The aim was to find the biaxial strain in the (010) plane at which ZrHfW2P4 (Pmm2) attained a mean nearest-neighbour distance of 2.5055 Å within 0.0006 Å. Calculations were performed with CHGNet 0.3.0 in the chgnet package. Only the settings -2.25, -1.5, -0.75 and 0 % were available for the calculations.

The first run, at 0 %, gave 2.5149 Å. The value obtained so far was too high. Since stretching a crystal usually moves its atoms apart, the search moved to −0.75 %, which gave 2.5103 Å.

Drawing a straight line through the last two points gave an estimate of about −1.53 %. The nearest available setting was −1.5 %, which gave 2.5058 Å. The target of 2.5055 Å was thus met within the tolerance, and no further runs were made.